# Biaxial strain in the (0001) plane as a control on the density of NaNbO3 (R3m)

This section traces a search for the biaxial strain in the (0001) plane at which the density of NaNbO3 (R3m) equals 4.27 g/cm³, within 0.01 g/cm³, based on PBE+D3(BJ)-ATM+SOC calculations performed in the unnamed plane-wave code. No settings other than -1.5, -0.75, 0, +0.75 and +1.5 % were considered in the runs.

We begin at +0.75 %, where the calculation yields 4.30 g/cm³. The current value is too high, and the physics offers a clear guide here: stretching a crystal usually lowers its density. Following this, the search turns to +1.5 %, where the value is 4.27 g/cm³. With the result now inside the tolerance, the search ends. It required two runs in all.